Search over 10 crystals that contain gallium for a minimum optical phonon frequency of 86 cm⁻¹, within 2 cm⁻¹. Method: PET-OMat-S. Program: UPET. One candidate per run.

Bulk modulus for each candidate, from earlier calculations:

| candidate | structure | bulk modulus (GPa) |
|---|---|---|
| Ga4InSb3P2 | R3m | 50.63 |
| Ga2TlSb3 | I-4m2 | 37.73 |
| Al2GaInNi4 | Pmmm | 141.35 |
| Li2AlGaTe4 | Pc | 27.35 |
| GaPd2 | P-62m | 143.33 |
| GaIn4Sb3As2 | R3m | 41.16 |
| Al2GaSb3 | P3m1 | 48.38 |
| GaIn4Bi2P3 | Imm2 | 44.35 |
| Y4AlGaSb6 | Pm | 25.28 |
| TiAl2GaSb4 | P-4m2 | 47.40 |

In earlier data on crystals that contain gallium, candidates whose bulk modulus is higher mostly also have a minimum optical phonon frequency that is higher. The next pick relies on this. Y4AlGaSb6 is calculated first. It gives 27 cm⁻¹. Too low. Next is a crystal with a higher bulk modulus, Al2GaInNi4 at 141.35 GPa. Result: 87 cm⁻¹. This is the one that was looked for, with the target of 86 cm⁻¹ met.